At which biaxial strain in the (010) plane does the volume per atom of FeB4 (Pnnm) reach 6.97 Å³, within 0.03 Å³? This was determined with PBEsol calculations in VASP 6.6.1. Runs are restricted to -3, -1.5, 0, +1.5 and +3 %.

The first run, at -1.5 %, gives 6.88 Å³.

It is known that stretching a crystal usually gives it more volume. With the current value too low, 0 % is chosen next and yields 7.04 Å³. Between the adjacent settings -1.5 % and 0 % the results enclose 6.97 Å³ without either lying within the tolerance. A linear estimate between them gives about -0.7 %. The closest of the computed results is 7.04 Å³, obtained for 0 %.